**Search among films with (11-20) faces for a crystal with a set ionisation energy**

It is to be found which of 13 films with (11-20) faces reaches an ionisation energy of 4.20 eV to within 0.07 eV. For this, LDA calculations in SIESTA are run on one candidate at a time. All calculations were performed on structures previously relaxed with r2SCAN. The following table lists the band gap of the candidates, taken from earlier calculations.

| candidate | crystal structure | film | band gap (eV) |
|---|---|---|---|
| YH2Cl(11-20) | P6/mmm | 15.2 Å | 0.564 |
| SrBi2O6(11-20) | P-31m | 11.1 Å | 0.687 |
| K2PtC2(11-20) | P-3m1 | 12.7 Å | 0.356 |
| ScInCu2O4(11-20) | P-3m1 | 4.9 Å | 0.572 |
| AlGaSbAs(11-20) | P3m1 | 8.4 Å | 1.095 |
| ScInN2(11-20) | R-3m | 11.5 Å | 0.379 |
| Pb2TeS(11-20) | R-3m | 8.9 Å | 1.081 |
| Mg3HgSe2S2(11-20) | P3m1 | 6.2 Å | 2.203 |
| Si(11-20) | R-3 | 11.7 Å, H-capped | 0.588 |
| Ga2In3As3P2(11-20) | R3m | 6.2 Å | 0.489 |
| ScInO3(11-20) | R3m | 3.4 Å | 2.089 |
| CuSiAsS(11-20) | R3m | 3.8 Å | 1.334 |
| SnPb4TeS4(11-20) | R3m | 4.2 Å | 1.303 |

For films with (11-20) faces, it is known from earlier results that a larger band gap mostly goes with a higher ionisation energy. Candidates are chosen with this in mind.

1. A first calculation was made for ScInCu2O4(11-20), giving 4.70 eV.
2. The last result lies above the target, which points to a crystal with a smaller band gap. K2PtC2(11-20), at 0.356 eV, produces 2.52 eV.
3. The linear estimate based on the last two results is a band gap of about 0.522 eV. Since Ga2In3As3P2(11-20), with 0.489 eV, comes nearest among the remaining candidates, it was chosen, and 5.22 eV was found.
4. Drawing a straight line through the last two results gives a band gap of about 0.439 eV for the target. Among those left, ScInN2(11-20) (0.379 eV) is nearest, and it yielded 4.23 eV.

The target of 4.20 eV is met by this crystal, so the search is ended here.